Problem: which of 15 germanium vacancies has a defect formation energy of 9.90 eV, within 0.40 eV? The defect formation energy is calculated with LDA in VASP, one candidate at a time. Earlier calculations give the following values of outward shift of the neighbours for the candidates.

```
candidate  crystal structure                                                                                          defect  mean outward shift of neighbours (Å)
Ge3N4                  I-43d                                                                    Ge vacancy, cell of 27 atoms                                  0.00
SiGe                     R3m  Ge vacancy (next to 1 Ge and 3 Si), +2.4% biaxial strain in the (0001) plane, cell of 31 atoms                                 −0.13
GeO2                  P3_221                                                                    Ge vacancy, cell of 26 atoms                                 −0.25
GeBiSbTe4                  –                                                             Ge vacancy, sheet, cell of 27 atoms                                 −0.29
Mg2TiGeO6                 R3                                                                    Ge vacancy, cell of 39 atoms                                  0.24
Si7Ge6C                   Cm                                                      Ge vacancy (site 2 of 6), cell of 27 atoms                                 −0.57
Ge7C                   P-43m                                                     Ge vacancy (next to 4 Ge), cell of 31 atoms                                 −0.41
Co4Si3Ge                  R3                                                                    Ge vacancy, cell of 31 atoms                                 −0.05
Si3Ge4Sn               P-43m                                                                    Ge vacancy, cell of 31 atoms                                 −0.43
Pt6SiGe2               P-62m                                                                    Ge vacancy, cell of 26 atoms                                 −0.08
Zn2GeSnO6                 R3                                                                    Ge vacancy, cell of 39 atoms                                  0.22
Ge2Sn                   P3m1                                                     Ge vacancy (next to 4 Ge), cell of 23 atoms                                 −0.57
Si2GeN4                   Pm                                                      Ge vacancy (site 2 of 2), cell of 27 atoms                                 −0.02
Si3Ge2C                 P3m1                                                      Ge vacancy (site 2 of 2), cell of 23 atoms                                 −0.49
Mg2SiGeN4               P2_1                                                                    Ge vacancy, cell of 31 atoms                                  0.16
```

To choose the next candidate, use the trend seen earlier for germanium vacancies: those with a larger outward shift of the neighbours mostly have a higher defect formation energy.

First comes the Ge vacancy in Co4Si3Ge. Its defect formation energy is 2.25 eV. Below the target: a larger outward shift of the neighbours is needed, and the Ge vacancy in Mg2TiGeO6, at 0.24 Å, gives 11.55 eV. Above the target: a smaller outward shift of the neighbours is needed, and the Ge vacancy in Zn2GeSnO6, at 0.22 Å, gives 10.49 eV. To bring the value down, the Ge vacancy in Mg2SiGeN4 is taken next, since its outward shift of the neighbours is smaller (0.16 Å). The result is 9.97 eV. Match found. The search is complete after four runs.